Goal: a density of 7.617 g/cm³ for AuTe2I (Pmma), within 0.020 g/cm³, by varying the biaxial strain in the (001) plane. All runs use r2SCAN in the unnamed plane-wave code. Calculations can be run at -2.4, -1.2, 0, +1.2 and +2.4 % and at no other settings.

At 0 %, the first calculation gives 7.521 g/cm³.

It is known that stretching a crystal usually lowers its density. As the value so far is too low, -1.2 % is chosen next and yields 7.615 g/cm³. This is within the tolerance, so the search ends.